Finding the right share of S replaced by Se for a chosen distance to the site's neighbours in TiS (NiAs type)

The goal is a distance to the site's neighbours of 2.521 Å for TiS (NiAs type), give or take 0.001 Å. The question is what share of S replaced by Se gets there. We use HSE12 calculations in the unnamed plane-wave code to find out. Runs were possible at a fixed set of settings only. These were 0, 4.17, 6.25 and 12.5 %.

The search begins at 0 %, with a result of 2.453 Å. A value that is too low at an end of the range leaves just one direction to go. So the search moves to 4.17 %. This run gives 2.521 Å. This is close enough to the target of 2.521 Å. The search stops after two runs.